Calculations with r2SCAN in VASP 6.6.1 were used to establish the biaxial strain in the (0001) plane at which Cd4Te2SeS (P3m1) attained a strain normal to the plane of −0.604 %, with a tolerance of 0.100 %. The grid of settings comprised -1.5, -0.75, +0.75 and +1.5 % only.

The first run, at −1.5 %, gave 1.304 %. The result was too high. It is known that a crystal that is stretched in a plane usually gets thinner across it. The search therefore moved to +0.75 %, and this run gave −0.656 %. This lay close enough to the target of −0.604 %, and the search stopped after two runs.